Find, among 14 crystals of three elements, one with a Debye temperature of 415 K within 3 K. Each candidate is calculated in turn with MEAM in LAMMPS 22 Jul 2025.

The candidates, with their known mean atomic mass:

| candidate | structure | mean atomic mass (u) |
|---|---|---|
| Fe4Co3Ni | Cmmm | 57.36 |
| MnCoNi6 | C2/m | 58.25 |
| MnFeCo2 | P2/m | 57.16 |
| MnFeNi2 | P4mm | 57.04 |
| FeCo2Ni | P4/mmm | 58.10 |
| Fe2Co2Ni | C2/m | 57.65 |
| MnCo3Ni | R3m | 58.09 |
| MnCoNi6 | Amm2 | 58.25 |
| Mn3Co2Ni7 | P2/m | 57.79 |
| Fe2CoNi2 | R-3m | 57.60 |
| MnFe2Co | Imma | 56.39 |
| MnFe2Ni9 | P4/mmm | 57.91 |
| Al6CoNi2 | P-31m | 37.58 |
| Fe2CoNi2 | I4mm | 57.60 |

Earlier results for crystals of three elements show that a higher mean atomic mass mostly goes with a higher Debye temperature. This guides the choice.

1. Candidate 1 is Mn3Co2Ni7, which gives 437 K.
2. Too high, so the next pick has a lower mean atomic mass: MnFe2Co, 56.39 u, giving 437 K.
3. Since the value is too high, Al6CoNi2 follows, its mean atomic mass being lower at 37.58 u. It yields 417 K.

This crystal meets the tolerance and ends the search.